A prescribed volume per atom for VRuO4 (Cmmm) and the biaxial strain in the (001) plane required to reach it

Calculations with PBEsol, performed with Quantum ESPRESSO, are used to establish at which biaxial strain in the (001) plane the volume per atom of VRuO4 (Cmmm) comes to 9.79 Å³ within 0.01 Å³. The settings open to calculation are restricted to -1, -0.5, 0, +0.5 and +1 %.

The starting point is 0 %, for which 9.89 Å³ is found. Because the current result is too high and stretching a crystal usually gives it more volume, the search proceeds to −0.5 %. The value found there is 9.84 Å³. A straight line through the last two runs reaches the target at about −1.00 %. The nearest available setting is −1 %, which gives 9.79 Å³. This value lies within the tolerance of the target, so the search is concluded after three runs.